There are 11 crystals that contain oxygen to choose from. We want one whose Debye temperature is 546 K, within 10 K, and we calculate one candidate at a time with PBE in VASP. Earlier calculations provide a useful starting point. The table lists the volume per atom of every candidate.

| candidate | structure | volume per atom (Å³) |
|---|---|---|
| Ag4SO | P-43m | 22.20 |
| Li2TaNbO6 | Amm2 | 14.37 |
| Ba2ZrTaO6 | P4/mmm | 14.64 |
| HfGeO4 | P2_1/c | 11.18 |
| NaTiAgWO6 | R3 | 11.85 |
| Mg4ZnO5 | C2/m | 9.70 |
| CaCdSn2O6 | R3 | 13.76 |
| Li2SnTeO6 | R3 | 10.76 |
| TbO | rock salt | 14.48 |
| TiInO3 | cubic perovskite | 12.04 |
| AlIn2BO6 | R32 | 11.74 |

We can make use of earlier results for crystals that contain oxygen. In those, the volume per atom and the Debye temperature mostly move in opposite directions, so a larger volume per atom points to a lower Debye temperature. We begin with NaTiAgWO6. Its Debye temperature comes out as 313 K. The result falls short of the target. So we look for a smaller volume per atom and take Mg4ZnO5, with 9.70 Å³. Its result is 774 K. A linear estimate from the last two results points to a volume per atom of about 10.76 Å³. Among the remaining crystals, Li2SnTeO6 is closest at 10.76 Å³, and it yields 593 K. Drawing a straight line through the last two results, we expect the target near a volume per atom of 11.04 Å³. The closest remaining candidate is HfGeO4 at 11.18 Å³, and it gives 549 K. The calculation for HfGeO4 gives 549 K, which is close enough. This is the answer.